# Search for the pressure that gives Ta2SO4 (C2/m) a target mean nearest-neighbour distance

For Ta2SO4 (C2/m), the pressure is varied until the mean nearest-neighbour distance equals 1.940 Å within 0.001 Å. All runs use PBEsol in SIESTA 5.4.2. Runs are restricted to the settings 0, 1.5, 3 and 6 GPa.

The search begins at 0 GPa, which gives 1.967 Å. The value so far is too high. Since pressure usually brings the atoms closer together, 3 GPa was run next. It gave 1.952 Å. The last two runs, joined by a straight line, point to about 5.4 GPa. At 6 GPa, the nearest available, 1.940 Å is obtained. This result lies within the tolerance, so no further runs are needed. Total: three runs.